Finding the share of N replaced by C at which TaNbVN3 (P-6) reaches a target mean nearest-neighbour distance

We sought the share of N replaced by C at which the mean nearest-neighbour distance of TaNbVN3 (P-6) reaches 2.062 Å, within 0.003 Å, using PBEsol calculations in Quantum ESPRESSO. Only the settings 0, 33.3, 66.7, 83.3 and 100 % are accessible in the present set of runs.

The first run, at 83.3 %, gives 2.077 Å. A second run at 33.3 %, made because the first value was too high and the direction not yet known, yields 2.052 Å. A straight line through the last two runs reaches the target at about 53 %. The nearest available setting, 66.7 %, gives 2.068 Å. The search ended without a match. Although the target of 2.062 Å falls between the results for 33.3 % and 66.7 %, which are adjacent settings, both lie outside the tolerance. Of the two, 66.7 % comes closest (2.068 Å). A straight line between them reaches the target at roughly 54 %.

In the following table, the runs are collected in the order in which they were carried out.

| share replaced (%) | mean nearest-neighbour distance (Å) |
|---|---|
| 83.3 | 2.077 |
| 33.3 | 2.052 |
| 66.7 | 2.068 |